## Which of the crystals of four elements reaches a given extinction coefficient at 193 nm

The question here is which of 9 crystals of four elements reaches an extinction coefficient at 193 nm of 1.72, within 0.08. Candidates are calculated one after the other with TASK, using VASP. The calculations use structures that had first been relaxed with r2SCAN. The following table collects the minimum direct gap of the candidates, as found in earlier calculations.

```
candidate,structure,minimum direct gap (eV)
YScC3N6,Cm,3.29
CuSiAsS,R3m,1.15
AlGa4In3Sb8,Pm,0.18
La2AlInO6,R-3,5.89
ZrSnPb2O6,P4/mmm,3.89
AlGa4In3As8,Pm,0.84
HfSnPb2O6,P4/mmm,3.98
ZnCu2GeS4,I-4,1.50
La2AlGaO6,R-3,5.67
```

Among crystals of four elements, earlier results suggest that the extinction coefficient at 193 nm mostly falls as the minimum direct gap rises. The search uses this to choose the next candidate. The search begins with ZnCu2GeS4, which gives 1.15. The last result is too low, so a crystal with a smaller minimum direct gap is next: AlGa4In3As8, whose minimum direct gap is 0.84 eV. It gives 2.70. By a linear estimate from the last two results, the target corresponds to a minimum direct gap near 1.26 eV. The closest remaining candidate is CuSiAsS (1.15 eV), which yields 1.72. At 1.72, the value for CuSiAsS is close enough to 1.72, and the search stops after three runs.